### Identification of a crystal with a given change in volume per atom among platinum-doped crystals

Calculations with PBE in VASP 6.6.1 are made, one candidate after another, to find which of 14 platinum-doped crystals reaches a change in volume per atom of 0.33 % within 0.07 %. Earlier calculations provide the distance to the site's neighbours for every candidate. These values are given in the following table.

\begin{tabular}{lrrr}
\hline
candidate & crystal structure & defect & mean distance to neighbours (Å) \\
\hline
PdPb2 & I4/mcm & Pt-doped, cell of 24 atoms & 3.004 \\
AlNi & CsCl type & Pt-doped, cell of 32 atoms & 2.583 \\
Co2NiSi6 & I4/mmm & Pt-doped, cell of 36 atoms & 2.468 \\
In4CuAg & I422 & Pt-doped, cell of 24 atoms & 2.848 \\
SrCo2As2 & I4/mmm & Pt-doped, cell of 25 atoms & 2.503 \\
CaRh2 & cubic Laves & Pt-doped, cell of 24 atoms & 2.701 \\
CoNi3Si8 & Pm-3m & Pt-doped, cell of 24 atoms & 2.461 \\
NiRu & R-3m & Pt-doped, cell of 32 atoms & 2.655 \\
Al3Pd2 & P-3m1 & Pt-doped, cell of 30 atoms & 2.712 \\
ScCu2 & I4/mmm & Pt-doped, cell of 27 atoms & 2.764 \\
NiPdSi & P-62m & Pt-doped, cell of 27 atoms & 2.416 \\
AlRu & CsCl type & Pt-doped, cell of 32 atoms & 2.645 \\
HfNi2 & cubic Laves & Pt-doped, cell of 24 atoms & 2.534 \\
Ni23B6 & Fm-3m & Pt-doped, cell of 29 atoms & 2.474 \\
\hline
\end{tabular}

Among platinum-doped crystals, a larger distance to the site's neighbours has generally gone together with a smaller change in volume per atom in earlier results, and the search makes use of this.

Starting with Pt-doped Co2NiSi6, one obtains a change in volume per atom of 1.86 %.

As the result exceeds the target, the next candidate should have a larger distance to the site's neighbours. Pt-doped CaRh2, with 2.701 Å, gives 0.31 %.

The search thus ends with this crystal, whose value matches the target of 0.33 % within the tolerance.